We want the band gap of WMoTeS3 (single layer) to come to 1.296 eV, within 0.030 eV, and ask which biaxial strain in its plane achieves this. The answer comes from r2SCAN calculations in GPAW. Only the settings 0, +0.8, +1.6 and +3.2 % are open to calculation, and no values in between can be tried.

The search opens with a run at 0 %, which gives 1.421 eV.

Starting at an end of the range gave a value that was too high. That leaves a single direction to search in, and the next choice is +1.6 %. It yields 1.129 eV.

A straight line through the last two runs reaches the target at about +0.68 %. The nearest setting available is +0.8 %, which gives 1.277 eV.

This meets the tolerance, and no further runs are needed.